The target is a band gap of 0.66 eV for CuInS2 (I-42d), within 0.03 eV. We calculate with PBE in GPAW with local orbitals to locate the thickness of a film with (110) faces that gives it. Runs are available at 3.9, 5.9, 7.9 and 9.9 Å and at no other setting.

The first run, at 9.9 Å, gives 0.59 eV. Because the first run sits at an extreme setting and falls short of the target, every remaining candidate lies on one side of it. The next run uses 5.9 Å and yields 0.92 eV. With the target between the values at 5.9 Å and 9.9 Å, we try 7.9 Å, between the two, and get 0.67 eV. That meets the target of 0.66 eV within the tolerance, and the search stops after three runs.